### Finding the share of N replaced by As that gives PtN2 (Pa-3) a desired volume per atom

This section seeks the share of N replaced by As at which PtN2 (Pa-3) attains a volume per atom of 17.057 Å³, to within 0.400 Å³, using PBEsol as implemented in VASP. Calculations are available only at 0, 25, 50, 87.5 and 100 %, so the answer can be given only in terms of these settings.

The first setting tried is 25 %, which gives 11.774 Å³. The result falls short of the target, and because one run gives no indication of direction, a second run at 87.5 % is needed. It returns 16.910 Å³. This lies within the tolerance of the target, and the search therefore ends here.